Sifting through crystals that contain cadmium in pursuit of a given elastic constant C12

We look for a crystal with an elastic constant C12 of 13.5 GPa, within 1.0 GPa, among 14 crystals that contain cadmium, calculating one candidate after another with PET-OMat-S+D3(BJ) in UPET 0.3.1. Here are the candidates alongside their mean nearest-neighbour distance, as found in earlier calculations.

```
candidate  structure  mean nearest-neighbour distance (Å)
CdHgAsBr         R3m                               2.6500
ZnCdHgSe3       P3m1                               2.5572
CsCdP         P4/nmm                               2.9962
Cd2SeS         I-42d                               2.5699
KCdP          P4/nmm                               2.9232
Cd2TeS         P-4m2                               2.6330
MgCdSn2P4        I-4                               2.5223
Cd3TeSeS        P3m1                               2.6418
HgCdSe2         P3m1                               2.6608
Cd4Te2SeS      P-42m                               2.6468
Cd2PI            R3m                               2.6056
Cd4TeS3        P-4m2                               2.5844
RbCdP         P4/nmm                               2.9597
Cd4Te3Se       P-43m                               2.7334
```

For crystals that contain cadmium, past results indicate that the mean nearest-neighbour distance and the elastic constant C12 tend to move in opposite directions. A larger mean nearest-neighbour distance therefore points to a lower elastic constant C12, which informs the next choice. For KCdP, the first crystal calculated, the elastic constant C12 is 16.6 GPa. Since the value is above the target, a crystal with a larger mean nearest-neighbour distance comes next. RbCdP, whose mean nearest-neighbour distance is 2.9597 Å, yields 13.1 GPa. This crystal is the one the search set out to find.